The question is which of 14 films that contain selenium has an electron affinity of 3.755 eV, within 0.060 eV. The electron affinity is calculated with PBEsol in the unnamed plane-wave code, one candidate at a time.

Values of the band gap, known from earlier calculations, are given for each candidate in the table below.

```
candidate           crystal structure                     film  band gap (eV)
Mg2Zn2SeS3(11-20)                P3m1                    7.9 Å            2.6
Cd3Hg2SeS4(100)                 I-4m2                    8.3 Å            1.0
Si7Se2O12(0001)                     –  13 Å, Se at the surface            2.4
InCuSe2(11-20)                    R3m                    6.1 Å            0.3
CdSn4Se5(110)                    I4/m                   13.2 Å            0.3
ZnBe2CdTe3Se(010)                  Cm                   10.3 Å            1.9
KNaSe(110)               half-Heusler                   12.9 Å            1.8
Zn3Hg2Se5(100)                   Imm2                    6.2 Å            1.3
SrAlGaSe4(101)                 P4/nbm                    9.6 Å            1.9
Mg2ZnCdSe4(100)                 I-42m                    5.9 Å            0.8
Mg2CdSeS2(010)                 Cmc2_1                    7.1 Å            2.5
Pb3TeSeS(11-20)                  P3m1                    4.3 Å            1.5
Zn5Se2S3(11-20)                   R3m                    3.9 Å            2.8
Ge3Sn3Te3SeS2(010)                 Cm                   18.6 Å            0.5
```

The choice is guided by earlier results for films that contain selenium: in these, a larger band gap mostly comes with a smaller electron affinity. InCuSe2(11-20) comes first and gives 4.614 eV. With the result above the target, the search moves to a larger band gap and takes Zn3Hg2Se5(100) (1.3 eV), which gives 4.211 eV. The last two results, taken along a straight line, suggest a band gap of roughly 2.4 eV. Among the candidates left, Si7Se2O12(0001) with 2.4 eV is the closest match and gives 4.044 eV. A value that is too high calls for a larger band gap, so Zn5Se2S3(11-20), whose band gap is 2.8 eV, is calculated next, giving 3.202 eV. A linear estimate from the last two results places the target near a band gap of 2.5 eV. The closest remaining candidate is Mg2CdSeS2(010) (2.5 eV), which yields 3.768 eV. This crystal is the one sought, which ends the search after five runs.